Which of 15 crystals that contain aluminium has an effective hole mass of 0.57 mₑ, to within 0.10 mₑ? We calculate the effective hole mass one candidate at a time with PBEsol in CP2K 2026.2. Structure relaxation had been done separately, with r2SCAN. From earlier calculations, the candidates have the following band gaps.

| candidate | band gap (eV) |
|---|---|
| Lu2ScAlO6 (C2/m) | 3.793 |
| Al2In3As3P2 (Cm) | 0.755 |
| Al5B2As7 (R3m) | 0.405 |
| LaAl2BiO6 (R32) | 2.504 |
| NbAlO4 (I-4m2) | 1.668 |
| LuScAl2O6 (P2_1/c) | 2.936 |
| AlBAs2 (I2_12_12_1) | 0.820 |
| LuAlO3 (R-3c) | 3.218 |
| Sc2AlBiO6 (R3) | 2.655 |
| Al3AsP2 (P-4m2) | 1.280 |
| AlGa2In3P6 (Pm) | 1.021 |
| AlGa5P6 (C222) | 1.482 |
| AlIn3B2N6 (Cm) | 0.730 |
| Sr2Al3Ge3PbH3 (R3) | 0.391 |
| LaMgAlO4 (I4mm) | 2.292 |

In earlier results for crystals that contain aluminium, a larger band gap usually came with a larger effective hole mass. The search makes use of this.

1. First we calculate LaAl2BiO6 and obtain 1.74 mₑ.
2. Too high, so we pick a smaller band gap. For NbAlO4, with 1.668 eV, we get 2.67 mₑ.
3. The result for NbAlO4 moved away from the target, against the rule of thumb. So the band gap is not all that counts. We continue the search. We need a lower value, so we choose Sr2Al3Ge3PbH3 with its smaller band gap of 0.391 eV. It gives 0.54 mₑ.

So this is the crystal that matches the target of 0.57 mₑ, and the search ends.